# Finding the pressure that gives Cd4SiSnO8 (P2/m) its target lattice parameter b

At which pressure does the lattice parameter b of Cd4SiSnO8 (P2/m) hit 3.0818 Å, within 0.0020 Å? We find out by running LAK calculations in VASP 6.6.1. The choice is restricted to the settings we can actually run, which are 0, 1.5, 3, 4.5 and 6 GPa.

Starting point: 0 GPa, which gives 3.1098 Å. So far the result is too high. We know that pressure usually shortens the lattice parameters, so that points to 3 GPa as the next setting. It gives 3.0899 Å.

The straight line through the two most recent runs hits the target around 4.2 GPa. At 4.5 GPa, the nearest available setting, we get 3.0806 Å. Good enough: it is inside the tolerance band around 3.0818 Å, so no further runs are needed.